The question was at which biaxial strain in the (001) plane the mean nearest-neighbour distance of NbRuO4 (Cmmm) would be 2.0210 Å, with a tolerance of 0.0005 Å. It was answered by runs with PBE in SIESTA. Only the settings -1, 0, +1 and +2 % were open to calculation.

A first calculation at 0 % yielded 2.0183 Å. It was known that stretching a crystal usually moves its atoms apart. As the value was too low, +2 % was chosen next, and it gave 2.0209 Å. With this value inside the tolerance, the search was complete after two runs.